Identifying a candidate with the required minimum direct gap among crystals of three elements

This section searches 12 crystals of three elements for one with a minimum direct gap of 3.20 eV within 0.20 eV. Each candidate's minimum direct gap is calculated in turn with r2SCAN, using GPAW 26.7.0. The mean atomic mass is already known for every candidate and is listed below.

```json
[
  {"candidate": "CsCaCl3", "structure": "cubic perovskite", "mean atomic mass (u)": 55.9},
  {"candidate": "SnSeS", "structure": "Imma", "mean atomic mass (u)": 76.6},
  {"candidate": "Ge2SnS3", "structure": "Cm", "mean atomic mass (u)": 60.0},
  {"candidate": "Tl2HgTe4", "structure": "I-4", "mean atomic mass (u)": 160.0},
  {"candidate": "TaSbO5", "structure": "I4mm", "mean atomic mass (u)": 54.7},
  {"candidate": "AlGa2P3", "structure": "P3m1", "mean atomic mass (u)": 43.2},
  {"candidate": "SnSiO4", "structure": "Fmmm", "mean atomic mass (u)": 35.1},
  {"candidate": "Ag5Cl4F", "structure": "I4/mmm", "mean atomic mass (u)": 70.0},
  {"candidate": "WMoO6", "structure": "Cmmm", "mean atomic mass (u)": 47.0},
  {"candidate": "CsLi2Cl3", "structure": "Cmcm", "mean atomic mass (u)": 42.2},
  {"candidate": "HfTiO4", "structure": "R-3m", "mean atomic mass (u)": 48.4},
  {"candidate": "Sr2Nb2O7", "structure": "Cmc2_1", "mean atomic mass (u)": 43.0}
]
```

In earlier work on crystals of three elements, those with a higher mean atomic mass were mostly found to have a smaller minimum direct gap. Candidates are picked with this in mind.

A first calculation, for AlGa2P3, returns 2.37 eV.

The value falls short of the target, so the next candidate should have a lower mean atomic mass. SnSiO4, at 35.1 u, gives 3.13 eV.

That matches the target of 3.20 eV to within tolerance, so this crystal is the one sought, found after two runs.